# Dependence of the volume per atom of CaO (rock salt) on share of O replaced by Se

For CaO (rock salt), the share of O replaced by Se is sought at which the volume per atom comes to 20.6 Å³, with a tolerance of 0.6 Å³. The runs are PBEsol calculations performed in VASP. Runs can be performed at 0, 25, 50, 75 and 100 % and at no other settings.

A first calculation at 0 % gives 13.6 Å³. The search began at an extreme of the available settings. The value obtained there was too low, which leaves only settings on one side. Of these, 25 % is taken next and gives 17.1 Å³. A straight line through the last two runs reaches the target at about 50 %. The nearest available setting, 50 %, gives 20.2 Å³. This value meets the target of 20.6 Å³ within the tolerance, and no further run is needed.